Using PBEsol in VASP 6.6.1, I vary the biaxial strain in the (0001) plane until the density of Ta3WMo3 (R3m) is 15.08 g/cm³ to within 0.01 g/cm³. The settings open to me are -2.25, -1.5, -0.75 and 0 %, and nothing else.

At 0 % the result is 14.81 g/cm³.
Result is too low. From physics, stretching a crystal usually lowers its density. Next I ran -0.75 %, and it gave 14.91 g/cm³.
The last two runs, joined by a straight line, point to about -2.03 %. The closest I can take is -2.25 %, which gives 15.08 g/cm³.
This is within tolerance, so the search ends after three runs.

Here are all the runs described above, in the order I made them.

| strain (%) | density (g/cm³) |
|---|---|
| 0 | 14.81 |
| -0.75 | 14.91 |
| -2.25 | 15.08 |